# Identification of a crystal with the required effective hole mass among crystals that contain nitrogen

The search covers 10 crystals that contain nitrogen, with a target effective hole mass of 1.263 mₑ and a tolerance of 0.020 mₑ. Calculations are made with optB88-vdW in VASP, one candidate at a time. Values of minimum direct gap already calculated for the candidates are collected in the following table.

| candidate | minimum direct gap (eV) |
|---|---|
| InBN2 (P-4m2) | 0.720 |
| GaN (wurtzite) | 1.758 |
| YScAlN3 (P3m1) | 1.572 |
| YScGaN3 (P3m1) | 1.884 |
| GaBAsN (Amm2) | 1.433 |
| LiPN2 (I-42d) | 4.752 |
| YGaN2 (R-3m) | 1.759 |
| InBAsN (Amm2) | 0.710 |
| InBN2 (R3m) | 0.812 |
| ScInN2 (R-3m) | 2.362 |

Among crystals that contain nitrogen, a larger minimum direct gap has mostly been found together with a larger effective hole mass in earlier calculations, and the search is guided accordingly. An effective hole mass of 0.291 mₑ is obtained for InBN2 (P-4m2), the first candidate. This is too low, so a crystal with a larger minimum direct gap is taken next: LiPN2, with 4.752 eV. It gives 1.272 mₑ. This crystal is therefore the one that was sought, and the search ends.